Search among 10 crystals that contain nitrogen for a band gap of 1.7 eV, tolerance 0.1 eV. Each candidate run separately with PBEsol in VASP 6.6.1. Table of candidates with their known mean atomic mass:

| candidate | structure | mean atomic mass (u) |
|---|---|---|
| AlN | CsCl type | 20 |
| MgIn2N2 | R-3m | 56 |
| AlIn7N8 | P3m1 | 59 |
| GaN | C222_1 | 42 |
| Sc3Al5N8 | Cm | 24 |
| ScAl3N4 | P1 | 23 |
| ScAlN2 | P3m1 | 25 |
| GaIn3N4 | Pm | 59 |
| HfN | NiAs type | 96 |
| AlN | I4mm | 20 |

We pick using a trend seen before in crystals that contain nitrogen. Those with a higher mean atomic mass mostly have a smaller band gap. The trend is not assumed beyond crystals that contain nitrogen. Run 1 is Sc3Al5N8. Its band gap comes out at 3.1 eV. Too high. Next comes GaN, whose mean atomic mass is higher at 42 u. Its result is 1.7 eV. This is the crystal we were looking for. The search ends.